At which biaxial strain in the (001) plane does the strain normal to the plane of AlGaBiAs (I2_12_12_1) come to 0.9 %, within 0.2 %? Calculations with LDA in CP2K 2026.2 answer this. Runs are possible at -2, -1, +1 and +2 % only.

Starting at +1 %, the calculation gives -1.0 %. So far the result is too low, and a crystal that is stretched in a plane usually gets thinner across it. The next run therefore uses -1 % and yields 1.0 %. This lies within the tolerance, so the search stops here.